The aim is to find the pressure at which Sr2TiPbO6 (P4/mmm) has a mean nearest-neighbour distance of 2.119 Å (tolerance 0.001 Å). Calculations were run with PBEsol in GPAW. The available settings are limited to 0, 2.5, 5 and 7.5 GPa.

Run 1 is at 0 GPa and gives 2.149 Å. The current value is too high, and pressure usually brings the atoms closer together. The search therefore continued with 5 GPa, which produced 2.128 Å. From a linear estimate the target should lie at roughly 7.1 GPa. The run is made at 7.5 GPa, the closest available setting, and returns 2.119 Å. That lies close enough to 2.119 Å, and the search stops after three runs.